This search determines the strain along [100] under uniaxial stress that brings the transverse strain of GaAlAs2 (P-4m2) to 0.16 %, within 0.02 %. Calculations use r2SCAN and are performed in the unnamed plane-wave code. Runs are available only at the following settings: -1, -0.5, +0.5 and +1 %.

The initial calculation at -1 % yields 0.23 %.

Because a crystal that is stretched in one direction usually shrinks across it, and the value obtained so far is too high, the search moves to -0.5 %. This run gives 0.11 %. Between -1 % and -0.5 %, two neighbouring settings, the computed value passes through the target of 0.16 %. Neither run lies within the tolerance, however. The nearest value, 0.11 %, belongs to -0.5 %. A linear fit through both results reaches the target at about -0.71 %.